## Finding the share of S replaced by Te that gives W2MoSe3S3 (single layer) a chosen lattice parameter b

The task is to find the share of S replaced by Te at which W2MoSe3S3 (single layer) has a lattice parameter b of 16.8857 Å. A result within 0.0400 Å counts. We use PET-OMAD-S in UPET 0.3.1. The available settings are 0, 33.3, 66.7 and 100 %. No values in between can be computed here.

First try: 66.7 %. This gives 17.1460 Å.

The value is above the target. With a single point we cannot yet see the direction. We try 100 %. The result is 17.5271 Å.

A linear estimate from the last two runs puts the target near 44 %. We take the closest setting we have, 33.3 %. The result is 16.8917 Å.

This is close enough. At 33.3 % we get 16.8917 Å, which meets the target. We needed three runs.